**A crystal with a chosen bulk modulus among crystals that contain silicon**

Finding which of the 13 crystals that contain silicon has a bulk modulus of 153.6 GPa, within 6.0 GPa, meant calculating the candidates one after the other, which I did with PET-OMat-S+D3(BJ) in UPET. From earlier calculations, the mean nearest-neighbour distance of each candidate is already known, as the table below shows.

| candidate | structure | mean nearest-neighbour distance (Å) |
|---|---|---|
| Cs3La3Si2Cl4 | Cc | 3.040 |
| TiPtSi | half-Heusler | 2.525 |
| Hf3Si3N8 | R3 | 1.800 |
| Mg3Si2SnN6 | P31m | 1.843 |
| Ge2SiN4 | P2_1/m | 1.779 |
| Si3N4 | P6_3/m | 1.734 |
| Mg3SiSn2N6 | P31m | 1.907 |
| Hf3Si3P8 | C2 | 2.336 |
| AuSi2P3 | Imm2 | 2.259 |
| ZrSiC2 | P3m1 | 1.983 |
| SiSn3C4 | P-43m | 2.018 |
| Hf3Si3N8 | R-3m | 1.970 |
| SiO2 | CdI2 type | 1.802 |

Among crystals that contain silicon, a larger mean nearest-neighbour distance has mostly gone with a lower bulk modulus in earlier results, which helped decide which candidate to try.

1. The first candidate was Cs3La3Si2Cl4, with a bulk modulus of 20.4 GPa.
2. To bring the value up, the next candidate needed a smaller mean nearest-neighbour distance, so I took AuSi2P3 (2.259 Å), which gave 101.8 GPa.
3. A linear estimate from the last two results gives a mean nearest-neighbour distance of roughly 1.762 Å, so I took Ge2SiN4, the nearest of those left at 1.779 Å, and got 196.4 GPa.
4. On a straight line through the previous two points the target falls at a mean nearest-neighbour distance of about 1.996 Å. Taking the nearest candidate left, ZrSiC2 (1.983 Å), gave 160.2 GPa.
5. The last two results, joined by a straight line, point to a mean nearest-neighbour distance of about 2.020 Å. Among the remaining crystals SiSn3C4 is closest, with 2.018 Å, and it gave 149.3 GPa.

That matches 153.6 GPa, so this crystal is the one the search was after.